**Y (hcp): volume per atom controlled by biaxial strain in the (0001) plane**

The volume per atom of Y (hcp) is to be brought to 31.874 Å³, within 0.040 Å³, by varying the biaxial strain in the (0001) plane. Each run is an AM05 calculation in VASP 6.6.1. The accessible settings are limited to 0, +0.5, +1 and +1.5 %.

The search starts at +1 %, which gives 32.094 Å³. The result so far is too high. As stretching a crystal usually gives it more volume, the search moves to +0.5 %, which yields 31.862 Å³. This matches the target of 31.874 Å³ within the tolerance, so the search ends after two runs. By interpolation, the setting for exactly 31.874 Å³ is about +0.526 %.